Tuning the biaxial strain in the (001) plane to reach a chosen strain normal to the plane in SrRuO3 (Imma)

Which biaxial strain in the (001) plane brings the strain normal to the plane of SrRuO3 (Imma) to 2.11 %? We accept anything within 0.30 %. To find out, we run PBEsol in Quantum ESPRESSO 7.5. The catch is that runs exist for -3, -1.5, +1.5 and +3 % and for nothing in between.

The search begins at -1.5 %, which gives 1.33 %. Right now we are too low. From physics, a crystal that is stretched in a plane usually gets thinner across it. So the next run should use -3 %. That run gives 2.64 %. The target 2.11 % is between two neighbouring settings, -3 % and -1.5 %. Each result is outside the tolerance. The closer of the two is -3 %, which gives 2.64 %. If we connect the two results with a straight line, it reaches the target at about -2.4 %.